The study seeks the pressure at which GeO2 (rutile) has a volume per atom of 9.232 Å³, within 0.010 Å³. We run r2SCAN+D3(BJ) in GPAW 26.7.0 to find it. Runs are available at 0, 1.5, 3 and 6 GPa and at no other setting.

At 3 GPa, the first calculation yields 9.179 Å³. It is known that pressure lowers the volume per atom. As the present result is too low, the search continues with 0 GPa and finds 9.283 Å³. The last two runs define a straight line that hits the target at about 1.5 GPa. We calculate at the nearest available setting, 1.5 GPa, which gives 9.230 Å³. With this the search reaches 9.232 Å³ within the tolerance and stops.